**Biaxial strain in the (001) plane and the density of HfTiW2Mo2 (Imm2)**

Goal: find the biaxial strain in the (001) plane at which the density of HfTiW2Mo2 (Imm2) reaches 12.333 g/cm³, within 0.010 g/cm³. Calculations with SevenNet-l3i5 in SevenNet 0.13.0 are used to answer this. Runs can be done at -2, -1, 0, +1 and +2 % only.

The search starts at 0 %, which gives 12.178 g/cm³. Result too low at this point. It is known that stretching a crystal usually lowers its density. Following that, -1 % was tried and gave 12.250 g/cm³. The target should fall at about -2.2 %, going by a straight line through the last two runs. -2 % is the nearest available choice and gives 12.326 g/cm³. This meets the tolerance. Search finished.